**Adjusting the share of Se replaced by S to set the mean nearest-neighbour distance of MoSe2 (R3m)**

For MoSe2 (R3m), we search for the share of Se replaced by S that brings the mean nearest-neighbour distance to 2.53 Å within 0.01 Å. Each run is a PBE+D3(BJ) calculation in VASP 6.6.1. The choice is limited to 0, 16.7, 66.7, 83.3 and 100 %. Runs at other settings are not possible.

The search begins at 66.7 %, with a result of 2.43 Å.

This is too low, and one run does not tell us which way to go, so a second run is made at 83.3 %. It gives 2.41 Å.

That took us further from the target, so the next run is at 16.7 % instead, giving 2.47 Å.

We need to go further in the same direction, and 0 % gives 2.53 Å.

That is close enough to the target of 2.53 Å, and the search stops after four runs.